# Debye temperature of Li2Te (antifluorite) as a function of pressure

The question is which pressure brings the Debye temperature of Li2Te (antifluorite) to 281.49 K, within 0.70 K. It is answered with PBEsol in Quantum ESPRESSO. The data set covers 0, 1.5, 3 and 4.5 GPa and no other settings.

At 0 GPa, the first run gives 270.94 K.

The first result, from an end setting, was too low. Settings on one side are all that is left. We try 3 GPa next. The result is 281.28 K. This is close enough to 281.49 K. The search is complete.